**Finding the biaxial strain in the (001) plane at which ZrHfNb3CN4 (Imm2) reaches a given volume per atom**

At which biaxial strain in the (001) plane does the volume per atom of ZrHfNb3CN4 (Imm2) come to 10.75 Å³, to within 0.02 Å³? We answer this question with PET-OMAD-S calculations in UPET 0.3.1. Runs may be carried out at -3, -2, -1 and 0 %, and at no other settings.

We begin at 0 %, which yields 11.09 Å³.
We know from physics that stretching a crystal usually gives it more volume. With the present value too high, the appropriate next setting is -1 %, and the calculation there gives 10.96 Å³.
A straight line through the last two runs reaches the target at about -2.6 %. The nearest available setting is -3 %, which gives 10.74 Å³.
The result therefore meets the target within the tolerance. In total, three runs were needed.